Objective: an ionisation energy of 4.90 eV ± 0.05 eV among 8 films with (110) faces. Method: PBE+D3 in SIESTA 5.4.2, one candidate per run. For each candidate, the mean nearest-neighbour distance from earlier calculations is as follows.

| candidate | crystal structure | film | mean nearest-neighbour distance (Å) |
|---|---|---|---|
| CsKF2(110) | P4/mmm | 11.7 Å | 2.772 |
| Zn5Se3O2(110) | – | 10 Å, O at the surface | 2.198 |
| InSb(110) | zinc blende | 9.4 Å | 2.860 |
| ZnSe(110) | zinc blende | 11.9 Å | 2.452 |
| AlN(110) | zinc blende | 9.3 Å | 1.859 |
| CsF(110) | rock salt | 17.1 Å | 2.911 |
| Zn5Se3S2(110) | – | 10 Å, S at the surface | 2.381 |
| CdS(110) | zinc blende | 8.2 Å | 2.507 |

For films with (110) faces, earlier results link a larger mean nearest-neighbour distance to a mostly lower ionisation energy. The next candidate is chosen on that basis. The search begins with ZnSe(110), for which the result is 5.85 eV. This is too high, so a crystal with a larger mean nearest-neighbour distance is next: CsF(110), with 2.911 Å. It gives 4.51 eV. Fitting a straight line to the last two results gives a mean nearest-neighbour distance near 2.777 Å. CsKF2(110), with 2.772 Å, is closest among those left and returns 4.93 eV. That matches the target of 4.90 eV, so this crystal is the one sought. The search is complete after three runs.